We want the in-plane stress of ZnGeO3 (R3c) to be -5.489 GPa, within 1.000 GPa. The question is which biaxial strain in the (0001) plane gives this. Calculations with rigid-ion Morse in LAMMPS answer it. A calculation is possible at -2, -1, +1 and +2 %, but at no other setting.

The first run is at -2 %. It gives -10.266 GPa. We have a value that is too low. It is known that more stretching needs more tensile stress. This points to -1 % as the next setting. That run gives -4.964 GPa. That is within the tolerance, and no further run is needed.